Calculations with r2SCAN, run in VASP, are used to find the biaxial strain in the (110) plane that gives Sr2VO4 (I4/mmm) a mean nearest-neighbour distance of 2.0999 Å within 0.0020 Å. The available settings are limited to -1.5, -0.75, 0, +0.75 and +1.5 %, and no runs can be made at other values.

A first run is made at +1.5 %. It gives 2.1225 Å.

It is known that stretching a crystal usually moves its atoms apart. With the current value too high, this points to 0 % as the next setting, which gives 2.0999 Å. This agrees with the target of 2.0999 Å within the tolerance. The search stops.